A crystal is sought among 10 point defects in crystals that contain molybdenum whose change in volume per atom lies within 0.20 % of 2.99 %. The candidates are calculated in turn with PBE+D3(BJ), run in the unnamed plane-wave code.

Values of distance to the site's neighbours, known from earlier calculations, are as follows for each candidate.

```
candidate  crystal structure                                                             defect  mean distance to neighbours (Å)
WMoSe4                  C2/m                                         Bi-doped, cell of 24 atoms                            2.758
WMo3S8                  Pmm2                                          P-doped, cell of 24 atoms                            2.416
NbMo3Se8               P-6m2                                         Ta-doped, cell of 48 atoms                            2.569
TaMoS4                 P-6m2  V-doped, +1% biaxial strain in the (0001) plane, cell of 24 atoms                            2.373
VMoS4                  P-6m2                                         Sc-doped, cell of 24 atoms                            2.477
W3MoS8                  Pmm2                                          P-doped, cell of 24 atoms                            2.413
TiPdMoS6                  Cm                                         Sb-doped, cell of 45 atoms                            2.821
WMoTe2Se2               P3m1                                          I-doped, cell of 24 atoms                            2.760
VMoTeS3                 P3m1                                         In-doped, cell of 24 atoms                            2.480
W3MoTe4S4                 Pm                                          P-doped, cell of 24 atoms                            2.420
```

Among point defects in crystals that contain molybdenum, earlier results show a common trend: the larger the distance to the site's neighbours, the larger the change in volume per atom, in most cases. This trend directs the search.

1. For P-doped W3MoTe4S4, chosen first, the result is -1.22 %.
2. The result is below the target. The next candidate should have a larger distance to the site's neighbours, and Bi-doped WMoSe4 (distance to the site's neighbours 2.758 Å) gives 5.13 %.
3. The value is too high. Moving to a smaller distance to the site's neighbours, we calculate Ta-doped NbMo3Se8, whose distance to the site's neighbours is 2.569 Å, and obtain 0.04 %.

In all, three runs were made, with 2.99 % as the aim. The results and the guiding rule narrow the distance to the site's neighbours of the wanted crystal to the range from 2.569 Å to 2.758 Å. No candidate still untried lies in this range, so the search closes without a match. The best result was Bi-doped WMoSe4's, at 5.13 %.